The question is which of 8 crystals of space group Cm has an effective electron mass of 0.235 mₑ, within 0.030 mₑ. The effective electron mass is calculated with PBE+D4 in VASP, one candidate at a time. Before these calculations, the structures had been relaxed with a different method, PBE.

For each candidate, the band gap is known from earlier work. The table lists them.

```
candidate,band gap (eV)
Hg4B3SbO10,1.44
MgZn3CdO5,0.75
Mg3ZnCdO5,1.56
Zn4B3SbO10,2.32
Mg4CdO5,1.87
Mg2Zn2CdO5,1.13
Zn4CdO5,0.32
Cd4B3SbO10,1.75
```

Among crystals of space group Cm, a larger band gap has mostly gone together with a larger effective electron mass in earlier results, and we can use that to pick candidates.

Starting with Hg4B3SbO10, the result is 1.124 mₑ. The result is above the target, so I moved to a crystal with a smaller band gap, namely MgZn3CdO5 (0.75 eV). That gives 0.153 mₑ. The result is below the target, so I moved to a crystal with a larger band gap, namely Mg2Zn2CdO5 (1.13 eV). That gives 0.217 mₑ. So this crystal is the one, found after three runs.